# Tuning the ionisation energy of SnC (zinc blende) by thickness of a hydrogen-capped film with (110) faces

I sought the thickness of a hydrogen-capped film with (110) faces at which the ionisation energy of SnC (zinc blende) comes to 4.830 eV with a tolerance of 0.030 eV, running r2SCAN calculations in GPAW at several settings. Calculations are available only at the following settings: 3.6, 5.3, 7.1 and 8.9 Å.

A first calculation at 7.1 Å yields 4.712 eV.

This is too low. Since one run does not tell me in which direction to move, I made a second run at 3.6 Å, which gives 5.143 eV.

Because 3.6 Å and 7.1 Å give results on opposite sides of the target, I next ran at 5.3 Å, which lies between them, and found 4.827 eV.

This lies within the tolerance of the target, so I end the search here, after three runs.